Screening crystals that contain barium for a target volume per atom

Which of 11 crystals that contain barium has a volume per atom of 12.696 Å³, within 0.800 Å³? We calculate the volume per atom with PBEsol in GPAW 26.7.0, one candidate at a time. The table gives the known mean atomic mass of every candidate.

| candidate | structure | mean atomic mass (u) |
|---|---|---|
| BaSrHfSnO6 | P2/m | 62 |
| Ba3Pb3P4S16 | C2/m | 64 |
| BaTaTe3 | P6_3/mmc | 140 |
| BaTl2 | P6_3/mmc | 182 |
| BaSrMn2O6 | P6_3/mmc | 43 |
| Ba2HfPbO6 | Fm-3m | 76 |
| BaSrHfSnO6 | I-4 | 62 |
| BaSnB2O6 | R-3 | 37 |
| BaSrMo2O8 | I-4 | 45 |
| Ba2Sr2BiSb | Imm2 | 130 |
| BaCd2As2 | P-3m1 | 102 |

Earlier results for crystals that contain barium show that those with a higher mean atomic mass mostly have a larger volume per atom, and we use this to guide the choice.

The search begins with BaTaTe3, for which the volume per atom is 30.854 Å³.

The value is too high. BaSrMo2O8, whose mean atomic mass is lower at 45 u, comes next and gives 15.408 Å³.

This is too high, so we move to a crystal with a lower mean atomic mass: BaSnB2O6, with 37 u. It gives 12.880 Å³.

This crystal meets the target within the tolerance, and no further candidates need to be checked.